The target is a Debye temperature of 618 K, with a tolerance of 10 K. There are 14 crystals that contain aluminium to choose from. We calculate them one at a time, with SCAN in VASP. The next table shows one known value per candidate. It is the volume per atom, taken from earlier calculations.

```
candidate	structure	volume per atom (Å³)
Al2SbAs	P-4m2	26.0
AlSb	wurtzite	29.4
Al4As3P	P-43m	22.2
AlPd	CsCl type	13.9
Al3SbAs2	P3m1	24.9
MgZrAl2O6	P4/mmm	9.4
AlAs	zinc blende	22.8
ZrAl2PbO6	P4/mmm	10.1
YAlO3	R32	11.3
AlAs	wurtzite	22.8
Al4SbAs3	P-43m	24.4
Al2GaAsP2	I-4m2	21.1
Al2InAsP2	I-4m2	22.8
Al4Sb3As	I-42m	27.6
```

For crystals that contain aluminium, a larger volume per atom mostly goes with a lower Debye temperature. Earlier results show this. It helps us pick the next candidate. The search starts at MgZrAl2O6. There the Debye temperature is 807 K. The target is lower than this. We move to a crystal with a larger volume per atom. That is Al2GaAsP2, at 21.1 Å³. The result is 468 K. By a straight line through the last two points, the target lies near 15.9 Å³ in volume per atom. AlPd (13.9 Å³) is nearest and gives 399 K. This step did not help. The result for AlPd went the wrong way. The volume per atom is only a rough guide. So we keep searching. To bring the value up, ZrAl2PbO6 with a smaller volume per atom (10.1 Å³) is calculated next: 670 K. A straight line through the last two results puts the target at a volume per atom of about 10.8 Å³. Of the remaining candidates, YAlO3 comes nearest (11.3 Å³), and it gives 620 K. This crystal fits. The search is over.